**Finding the share of Co replaced by In at which NaCoO2 (R-3m) reaches a target lattice parameter c**

The lattice parameter c of NaCoO2 (R-3m) depends on the share of Co replaced by In. Using PBEsol in GPAW, we search for the setting that brings it to 16.386 Å, within 0.050 Å. Calculations can be carried out only at the following settings: 0, 33.3, 66.7 and 100 %.

At 0 %, the calculation yields 15.400 Å. An extreme setting was tried first. Its result falls short of the target, which leaves settings on one side only. Next: 33.3 %, with 15.866 Å. From the last two runs, a linear estimate gives about 70 %. The next run is made at 66.7 %, the setting closest to it, with the result 16.126 Å. Since the previous step did not go far enough, the search continues at 100 %, with the result 16.379 Å. This agrees with the target of 16.386 Å within the tolerance, which concludes the search after four runs.